One at a time, 12 crystals that contain selenium are calculated with PBE+D3(BJ) in VASP until one gives a mean nearest-neighbour distance of 2.5372 Å within 0.0100 Å.

Known values of mean atomic mass for all candidates are given in the following table.

```
candidate          mean atomic mass (u)
VSe2 (Pa-3)                       69.63
Hf2Se3S (P3m1)                   104.33
TiReSe2S2 (R3m)                   76.02
W4Se3S5 (Pm)                      94.38
HfTeSe (P-3m1)                   128.35
Zr2Sn2Se7S (Cm)                   83.73
Zn3SeS2 (C222)                    56.54
Ga4Se3S (Cm)                      68.48
ZrHfTiSe6 (Cm)                    87.93
Zr2SeS3 (P-6m2)                   59.60
Hf4TeSe3S4 (Cm)                  100.56
HgPbTeSe (P6_3mc)                153.59
```

Guided by earlier results for crystals that contain selenium, in which a higher mean atomic mass mostly accompanies a larger mean nearest-neighbour distance, the search picks candidates accordingly.

1. The calculation for W4Se3S5 comes first and returns 2.4381 Å.
2. Since the value is too low, Hf2Se3S is tried next, having a higher mean atomic mass of 104.33 u. It yields 2.6224 Å.
3. The linear estimate for mean atomic mass is about 99.73 u. Of the remaining candidates, Hf4TeSe3S4 (100.56 u) is nearest and returns 2.5864 Å.

Combining the completed calculations with the search criterion places the mean atomic mass of the sought crystal between 94.38 u and 100.56 u. None of the untested candidates lies within this window. Among the crystals computed so far, Hf4TeSe3S4 came closest, with 2.5864 Å.